## Choice of the pressure for a given density of NaCu3O2 (R-3m)

This section finds the pressure that gives NaCu3O2 (R-3m) a density of 4.980 g/cm³. The tolerance is 0.030 g/cm³. PBEsol calculations in VASP are used. The available settings are 0, 2.5, 5 and 10 GPa. No other settings can be run.

The search begins at 2.5 GPa, which gives 4.901 g/cm³. So far the value is too low. We know that pressure raises the density. The search therefore moves to 5 GPa and obtains 5.033 g/cm³. The target of 4.980 g/cm³ lies between the results for 2.5 GPa and 5 GPa, which are neighbouring settings. Neither result is within the tolerance. The closest is 5 GPa, with 5.033 g/cm³. A straight line between the two results reaches the target at about 4.0 GPa.